## Finding the pressure that gives CsLuBr2Cl2 (R3m) a target density

At which pressure does the density of CsLuBr2Cl2 (R3m) come to 4.50 g/cm³, within 0.02 g/cm³? We answer this with calculations using SevenNet-l3i5 in SevenNet 0.13.0. We restrict the calculations to the settings 0, 0.5, 1, 1.5 and 2 GPa, since the setup admits no others.

At 0.5 GPa, the first calculation yields 4.40 g/cm³. So far the value is too low. We know that pressure raises the density. The next run therefore uses 1.5 GPa and returns 4.58 g/cm³.

A straight line through the last two runs reaches the target at about 1.06 GPa. The nearest available setting is 1 GPa, and it gives 4.49 g/cm³. That meets the tolerance, so no further run is needed.

The table that follows gives the complete list of runs, ordered as we perform them.

```
pressure (GPa)  density (g/cm³)
0.5                        4.40
1.5                        4.58
1                          4.49
```